Which crystal has a formation energy of -1.584 eV/atom, within 0.060 eV/atom? There are 8 crystals of space group Pbcn that contain oxygen to choose from. We calculate the formation energy for one at a time, with SevenNet-0 in SevenNet. The mean atomic mass of each candidate is already known. It is listed below.

| candidate | mean atomic mass (u) |
|---|---|
| Al2O3 | 20.39 |
| PbO2 | 79.73 |
| Ga2O3 | 37.49 |
| TiO2 | 26.62 |
| NbAlO4 | 30.65 |
| SnO2 | 50.24 |
| In2O3 | 55.53 |
| Y2O3 | 45.16 |

What do earlier results tell us? For crystals of space group Pbcn that contain oxygen, the formation energy is mostly higher when the mean atomic mass is higher. We pick candidates with this in mind. The first candidate is NbAlO4. Its formation energy comes out as -2.772 eV/atom. Too low. We move to a higher mean atomic mass and choose In2O3 (55.53 u). This gives -1.576 eV/atom. This crystal meets the target of -1.584 eV/atom. We stop after two runs.